Target: a band gap of 2.87 eV within 0.01 eV for LaAgO2 (R-3m). Variable: pressure. Calculations: LDA, CP2K. Runs can be made only at 0, 2.5, 5 and 10 GPa.

The first run is at 0 GPa and gives 2.90 eV.

Since the first run already sat at an end of the range and came out too high, every remaining candidate lies on one side of it. Next: 5 GPa. Result: 2.84 eV.

Estimate (straight line, last two runs): 2.5 GPa. Available setting closest to it: 2.5 GPa, with 2.87 eV.

This is close enough to the target, and the search ends here after three runs.

All runs described above are listed below in the order in which they were made.

| pressure (GPa) | band gap (eV) |
|---|---|
| 0 | 2.90 |
| 5 | 2.84 |
| 2.5 | 2.87 |